For AlCuSe2 (I-42d), the question was at which biaxial strain in the (100) plane its band gap would equal 6.745 eV, to within 0.008 eV. Runs with ωB97X in VASP were made to answer it. These calculations were based on structures that had earlier been relaxed with r2SCAN. Only the settings -2, -1, 0, +1 and +2 % were available for the runs.

The first value obtained, at −1 %, was 6.824 eV.
Too high a value had been obtained, and with only one run the direction was unclear. At +1 %, the second run gave 6.745 eV.
That value was close enough to 6.745 eV, and no further runs were made. In total the search took two runs.